**Picking a crystal with a set density from crystals that contain carbon**

The aim is to find, among 16 crystals that contain carbon, a crystal with a density of 2.914 g/cm³ within 0.400 g/cm³. Candidates are calculated one after another with MACE-MPA-0 in MACE.

Each candidate is listed here with its mean atomic mass, which needs no new calculation.

```
candidate          mean atomic mass (u)
Ba2CdOsC6 (Fm-3m)                 64.94
ZrTaAlC (P6_3mc)                  77.79
Ti2SiC (Pmm2)                     33.96
Hf2Ti4C3N3 (Cm)                   52.21
WMoSiC (P3m1)                     79.97
SiGe4Sn3C2 (Cm)                   69.88
K2SrC2O6 (R-3m)                   25.98
TaNbCS (Imm2)                     79.48
Ta2NbC3 (I4/mmm)                  81.81
Al6P2C3 (R-3m)                    23.62
TaAlWC (R3m)                     100.95
ScTi3C4 (Cmmm)                    29.58
Ta6AlSiC4 (P-6m2)                 99.07
Hf5B4C (R-3m)                     94.77
TaNbCN (P4/mmm)                   74.97
Zr2Hf2CN3 (P3m1)                  74.18
```

For crystals that contain carbon, earlier results suggest that the mean atomic mass and the density tend to rise together. Candidates with a higher mean atomic mass are therefore expected to have a higher density.

We start with SiGe4Sn3C2, which gives 5.558 g/cm³. This is too high, so a crystal with a lower mean atomic mass is tried next: Hf2Ti4C3N3, whose mean atomic mass is 52.21 u. It gives 8.173 g/cm³. Against expectation, Hf2Ti4C3N3 gives a value further from the target, so the mean atomic mass is only part of the picture. The search continues. Since the value is too high, we turn to Al6P2C3, with a lower mean atomic mass of 23.62 u. The result is 2.724 g/cm³. This crystal meets the target within the tolerance, which ends the search after three runs.